Using GLLB-SC in GPAW 26.7.0, we calculate the minimum direct gap of 10 crystals that contain sulfur one at a time until one comes to 1.74 eV, within 0.10 eV. Note for reference: the atomic positions and cells were relaxed with r2SCAN before these calculations were run. As a guide, the following table lists the mean atomic mass of each candidate, which is known beforehand.

```
candidate      structure  mean atomic mass (u)
ZnGa2S4              I-4                    48
Sn4Se3S5             R3m                    73
TaTlS3              Pnma                    96
SrC2S2N2            C2/c                    29
ZnCdHgS3              Cm                    79
Sn6Pb2Te2Se5S         Pm                   113
Pb2SeS              R-3m                   131
InTlS2            I4/mcm                    96
Cd2SeS                Cm                    84
Mg3Zn3SeS5          P3m1                    42
```

Earlier results for crystals that contain sulfur show that those with a higher mean atomic mass mostly have a smaller minimum direct gap. This guides the choice of the next candidate. The search begins with Pb2SeS, which gives 1.07 eV. Too low. The next candidate, Sn6Pb2Te2Se5S, has a lower mean atomic mass (113 u) and gives 1.53 eV. That is too low, so next we take a crystal with a lower mean atomic mass: TaTlS3, whose mean atomic mass is 96 u. It gives 1.09 eV. Contrary to the rule of thumb, TaTlS3 takes us further from the target. The mean atomic mass is clearly not the only factor, and the search goes on. To bring the value up, we pick Cd2SeS, whose mean atomic mass of 84 u is lower. This yields 1.76 eV. Since the result lies within the tolerance, this is the crystal sought and no further candidates need checking.